Among 9 crystals of space group P2/m, one is sought whose band gap is 1.8 eV within 0.1 eV. Calculations with rVV10 in Quantum ESPRESSO are run on one candidate after another. For reference, the table below gives the formation energy of the candidates, taken from earlier calculations.

| candidate | formation energy (eV/atom) |
|---|---|
| IrOsSe4 | −0.0616 |
| GePbI2Br2 | −0.9304 |
| IrOsS4 | −0.2907 |
| MgZnCl4 | −1.6853 |
| TiSnSe4 | −0.6584 |
| CaZnCl4 | −1.9221 |
| PtGeSe2S2 | −0.3714 |
| ZrHfTe2Se2 | −1.0352 |
| ZnCdCl4 | −1.2657 |

Earlier results for crystals of space group P2/m show that those with a higher formation energy mostly have a smaller band gap. We use this to choose the next candidate.

Candidate one is PtGeSe2S2, which gives 0.3 eV.

Since the result is too low, we turn to GePbI2Br2, which has a lower formation energy (−0.9304 eV/atom). It gives 1.8 eV.

This is the crystal we were looking for, so the search stops here.